This page tracks a search among 11 crystals that contain gallium. The goal is a minimum direct gap of 4.336 eV, give or take 0.200 eV. Candidates are calculated one by one with revTPSS in VASP. We did not relax the structures again here. They had already been relaxed with PBEsol. The table below gives the known mean atomic mass of each candidate.

```
candidate	structure	mean atomic mass (u)
Sc3GaO6	R3	30.06
Sc3GaIn2N6	P3m1	43.19
AlGa2InS6	R3	47.36
GaHO2	Pnma	25.68
AlGaIn2As4	Pm	78.25
Ga4SbAs2P3	Cm	64.34
GaIn2Sb3N6	Cm	62.39
GaInCu2O4	P-3m1	46.95
Ga2O3	R-3c	37.49
Al2GaSb3	P3m1	81.49
Al3GaO6	R3	24.67
```

The choice is guided by earlier results for crystals that contain gallium. They show that a higher mean atomic mass mostly comes with a smaller minimum direct gap. The first candidate is Ga2O3. Its minimum direct gap comes out as 3.064 eV. The result is below the target. The next candidate should have a lower mean atomic mass. We take Al3GaO6, whose mean atomic mass is 24.67 u, and get 5.051 eV. Drawing a straight line through the last two results gives a mean atomic mass of about 29.28 u. We pick Sc3GaO6, whose mean atomic mass of 30.06 u is closest. It gives 4.661 eV. Result: no match found. The search rule and the data so far put the mean atomic mass of the wanted crystal between 30.06 u and 37.49 u. Every remaining candidate falls outside that range. Closest result: Sc3GaO6, 4.661 eV.